### Exercise: setting the strain normal to the plane of ZnSiSbAs (R3m) by changing the biaxial strain in the (0001) plane

The goal is to find the biaxial strain in the (0001) plane that brings the strain normal to the plane of ZnSiSbAs (R3m) to -0.620 %, with a tolerance of 0.060 %. Each run is a PBE calculation in VASP. In this exercise, calculations are limited to -1, -0.5, +0.5 and +1 %.

We start at -1 % and get 0.616 %. The current value is too high. We know that a crystal that is stretched in a plane usually gets thinner across it. That points to -0.5 % as the next setting, and it gives 0.305 %. A straight line through the last two runs reaches the target at about +0.99 %. The nearest available setting is +1 %, which gives -0.587 %. That meets the target of -0.620 % within the tolerance, and the search ends.